**Tuning the volume per atom of FeCo (Cmm2) by biaxial strain in the (010) plane**

Aim: to find the biaxial strain in the (010) plane at which the volume per atom of FeCo (Cmm2) reaches 11.27 Å³, within 0.03 Å³. Method: PBEsol calculations in VASP 6.6.1. No setting other than 0, +1.5, +3 and +4.5 % can be used in the runs.

An initial run at 0 % returns 10.86 Å³. The current result is too low. It is known that stretching a crystal usually gives it more volume, so the search moves to +1.5 %, where the value is 11.06 Å³. A straight line through the last two runs reaches the target at about +3.1 %. The nearest available setting is +3 %, which gives 11.25 Å³. With this result inside the tolerance, the search is concluded.